### Which of the crystals that contain titanium has the maximum zone-centre phonon frequency without LO shift we want

Out of 15 crystals that contain titanium, we look for one with a maximum zone-centre phonon frequency without LO shift of 681.6 cm⁻¹, within 20.0 cm⁻¹, and compute the maximum zone-centre phonon frequency without LO shift one candidate at a time with SevenNet-l3i5 in SevenNet. We know the mean nearest-neighbour distance of every candidate from earlier calculations. The table shows them.

| candidate | mean nearest-neighbour distance (Å) |
|---|---|
| Li4TiS3O (Cmc2_1) | 2.094 |
| Ti2Al5Ni2Rh5 (P4mm) | 2.586 |
| TiRh7 (Fm-3m) | 2.724 |
| Ti3Mo3Si2C4 (P-3m1) | 2.215 |
| Ti2NbP2C (P3m1) | 2.341 |
| Hf2TiSe6 (Immm) | 2.754 |
| Zr2TiWO8 (Pm) | 2.044 |
| ZrHf2TiN4 (I-4m2) | 2.230 |
| TiAl4CoNi2 (Pmmm) | 2.501 |
| Ti2RuBiO6 (R3) | 2.029 |
| TiZn2SiO6 (P4/mmm) | 1.944 |
| Ti3In (P6_3/mmc) | 2.929 |
| TiNb5N6 (P-3m1) | 2.199 |
| TiMoCN (R3m) | 2.123 |
| La2TiInO6 (R-3) | 2.122 |

If we look at earlier results for crystals that contain titanium, a larger mean nearest-neighbour distance mostly comes with a lower maximum zone-centre phonon frequency without LO shift. We choose the next candidate with that in mind.

1. The first candidate is Zr2TiWO8, which gives 726.0 cm⁻¹.
2. Since we're above the target, we try La2TiInO6, with its larger mean nearest-neighbour distance of 2.122 Å. It gives 472.9 cm⁻¹.
3. That lands too low. We choose Li4TiS3O, which has a smaller mean nearest-neighbour distance of 2.094 Å, and get 690.8 cm⁻¹.

So this is the crystal we are looking for, and we stop after three runs.